### Determination of the biaxial strain in the (100) plane at which Bi4AsTe4I (C2/m) attains a target mean nearest-neighbour distance

The biaxial strain in the (100) plane at which the mean nearest-neighbour distance of Bi4AsTe4I (C2/m) reaches 3.085 Å, within 0.001 Å, was sought by calculations at the PBE+D3(BJ) level with VASP 6.6.1. No runs can be carried out except at 0, +1, +2 and +3 %.

Initially, +1 % was used, and 3.076 Å was obtained. A value that is too low has been obtained up to this point. Since stretching a crystal usually moves its atoms apart, the setting +3 % is selected next, and the result is 3.093 Å. According to a straight line through the last two runs, the target lies at about +2.1 %. The closest setting available, +2 %, gave 3.085 Å. The target of 3.085 Å is thus met within the tolerance, and the search is ended after three runs.